The density of TiSi2 (Fddd) depends on the strain along [010] under uniaxial stress. Using LDA in CP2K, we search for the setting that brings it to 4.18 g/cm³, within 0.01 g/cm³. Each run must use one of the following settings: -1, 0, +1 and +2 %.

We begin at 0 % and obtain 4.25 g/cm³. It is known that stretching a crystal usually lowers its density. With the present value too high, the search therefore continues with +1 %, and the result is 4.22 g/cm³.

According to a straight line through the last two points, the target lies at roughly +2.3 %. At +2 %, the nearest available setting, the value is 4.18 g/cm³. Since this is within the tolerance, the search is complete.

A complete list of the runs, given in the order in which they were performed, appears in the table below.

| strain (%) | density (g/cm³) |
|---|---|
| 0 | 4.25 |
| 1 | 4.22 |
| 2 | 4.18 |